The question is which of 10 point defects in crystals that contain phosphorus has a change in volume per atom within 0.10 % of 1.56 %. Calculations with r2SCAN in the unnamed plane-wave code are made for one candidate after another. Earlier calculations give the distance to the site's neighbours of every candidate. These values are collected in the table below.

```
candidate   crystal structure                      defect  mean distance to neighbours (Å)
SrCd2AsP                 P4mm  Au-doped, cell of 30 atoms                             3.08
SrCuP                P6_3/mmc  Ge-doped, cell of 24 atoms                             2.42
GaAlP2                    R3m                      25% Si                             2.31
Al2In2AsP3               Pmm2  Ge-doped, cell of 32 atoms                             2.47
MoP                   WC type  Zr-doped, cell of 36 atoms                             2.54
Cu3PSe4                Pmn2_1  Hg-doped, cell of 32 atoms                             2.68
BaSrCd4P4                C2/m  Se-doped, cell of 30 atoms                             2.90
AlGaInAsP2                 Cm   O-doped, cell of 36 atoms                             2.33
ZnSiP2                  I-42d   B-doped, cell of 32 atoms                             2.03
In5As2P3                   Cm                    16.7% Si                             2.57
```

The choice of candidates rests on earlier results for point defects in crystals that contain phosphorus. In these, the change in volume per atom is mostly larger where the distance to the site's neighbours is larger.

The first candidate, O-doped AlGaInAsP2, gives -1.55 %. Since the result is too low, Se-doped BaSrCd4P4 is chosen next for its larger distance to the site's neighbours of 2.90 Å. It yields 1.53 %. With this result, the target of 1.56 % is met within the tolerance. The crystal sought has thus been found.